The question here is which biaxial strain in the (001) plane brings the volume per atom of Hf2Ti3C2N3 (Imm2) to 10.799 Å³, within 0.030 Å³. I ran MACE-MPA-0 in MACE 0.3.16 to find it. The available runs cover -1, 0, +1 and +2 % and nothing in between.

Starting at 0 %, I obtain 10.741 Å³. At this point the value was too low, and it is known that stretching a crystal usually gives it more volume. Following that, I tried +1 %, which gave 10.893 Å³. This search has no successful setting. Between the neighbouring settings 0 % and +1 % the result passes the target of 10.799 Å³, but neither run lands within the tolerance. I record 0 %, at 10.741 Å³, as the closest. A straight line between the two results crosses the target at about +0.4 %.